Matching a target maximum zone-centre phonon frequency without LO shift within a set of crystals with the rock-salt structure

Among 13 crystals with the rock-salt structure, we look for one whose maximum zone-centre phonon frequency without LO shift comes to 457.02 cm⁻¹, with a tolerance of 20.00 cm⁻¹. We compute the maximum zone-centre phonon frequency without LO shift candidate by candidate, using PBEsol in SIESTA.

The following table shows the bulk modulus of the candidates, which earlier calculations provide.

<table>
<tr><th>candidate</th><th>bulk modulus (GPa)</th></tr>
<tr><td>YAs</td><td>85</td></tr>
<tr><td>SnN</td><td>137</td></tr>
<tr><td>NiO</td><td>185</td></tr>
<tr><td>LaAs</td><td>73</td></tr>
<tr><td>ScBi</td><td>66</td></tr>
<tr><td>ScAs</td><td>93</td></tr>
<tr><td>CuO</td><td>204</td></tr>
<tr><td>HfN</td><td>288</td></tr>
<tr><td>YBi</td><td>63</td></tr>
<tr><td>HfC</td><td>255</td></tr>
<tr><td>TaC</td><td>350</td></tr>
<tr><td>GaSb</td><td>65</td></tr>
<tr><td>NaCl</td><td>26</td></tr>
</table>

For crystals with the rock-salt structure, earlier results link a higher bulk modulus to a higher maximum zone-centre phonon frequency without LO shift in most cases, and this guides the choice.

The search opens with HfN, which gives 505.27 cm⁻¹. This is above the target, so we pick a crystal with a lower bulk modulus next: HfC, with a bulk modulus of 255 GPa. It gives 457.05 cm⁻¹. The search stops here, after two runs, because this crystal meets the target closely enough.